Matching a target Young's modulus within crystals of space group Cm

We ask which of 11 crystals of space group Cm has a Young's modulus of 77.97 GPa, within 3.00 GPa, and calculate the Young's modulus one candidate at a time with PET-OMAD-S+D3(BJ) in UPET 0.3.1. Each candidate already has a calculated volume per atom, shown in the table.

```
candidate      volume per atom (Å³)
Zn6Se5S                        21.1
GaIn4Sb2As3                    28.4
Al4Te2SeS                      25.3
GaInBN3                        10.2
MoTeSe                         20.8
Ga5SbAs4                       23.0
Al3Ga2InAs3P3                  21.7
AlGaInAs3                      23.7
W3MoSe2S6                      17.0
Na4VInO6                       14.3
Al4GaP5                        19.9
```

Among crystals of space group Cm, a larger volume per atom mostly goes with a lower Young's modulus, according to earlier results. The search uses this to pick the next candidate. We begin with Ga5SbAs4, which gives 91.51 GPa. Since the value lies above the target, we choose a larger volume per atom and calculate Al4Te2SeS (25.3 Å³), which gives 45.67 GPa. A linear estimate from the last two results suggests a volume per atom of about 23.7 Å³. Among those left, AlGaInAs3 is nearest, at 23.7 Å³. Its result is 79.83 GPa. This crystal is the one the search looks for, so it ends here.